For 14 crystals that contain nitrogen, the band gap is calculated successively with HSE06@PBE in GPAW 26.7.0 until one is found with a value of 4.97 eV, within 0.20 eV. The atomic positions and cell shapes were taken from earlier relaxations carried out with r2SCAN.

The table below gives the mean atomic mass, known in advance, for every candidate.

```
candidate,structure,mean atomic mass (u)
Ca2NF,P-3m1,28
Ge2SiN4,I-42d,33
ZnAl2SnN4,Pm,37
ZnAl2GeN4,Pm,31
YGaN2,P3m1,47
BaSrH3Se6N,P-62c,60
LiN3,R-3m,12
Ge3N4,I-43d,39
NaGeNO,R3m,31
Ba2ZnN2,I4/mmm,74
AlB3N4,P6_3mc,14
Ge3Sn3N8,P-6,49
Al4As2PN,Cm,38
AlGa7N8,Cm,39
```

Prior results for crystals that contain nitrogen suggest that the band gap is mostly smaller where the mean atomic mass is higher, and the search makes use of this relation. The initial candidate, YGaN2, gives a value of 2.40 eV. The value lies below the target. The next candidate is therefore Ca2NF, with a lower mean atomic mass of 28 u, and its calculation yields 2.58 eV. Since the value falls short of the target, the search turns to a crystal with a lower mean atomic mass, namely LiN3 (12 u). The result is 4.89 eV. This crystal is therefore the one sought, and the search concludes.